Here is a search problem. For VMoSe3S (P3m1), at which pressure does the lattice parameter a come to 3.2388 Å within 0.0020 Å? The runs use PBE+D3(BJ) in the unnamed code. For this exercise, a calculation can be done at 0, 1, 2 and 3 GPa, but not in between or beyond these values.

Run one is at 0 GPa and yields 3.2454 Å.

With the result too high, we use a piece of physics: pressure usually shortens the lattice parameters. That puts the next setting at 2 GPa, and the calculation gives 3.2225 Å.

Using a linear estimate through the last two points gives about 0.6 GPa. The nearest setting is 1 GPa, and there the value is 3.2336 Å.

No setting meets the target. The neighbouring settings 0 GPa and 1 GPa give results on either side of 3.2388 Å, yet both miss the tolerance. Of the two, 1 GPa comes closest with 3.2336 Å. Drawing a straight line between them, we would expect the target at about 0.6 GPa.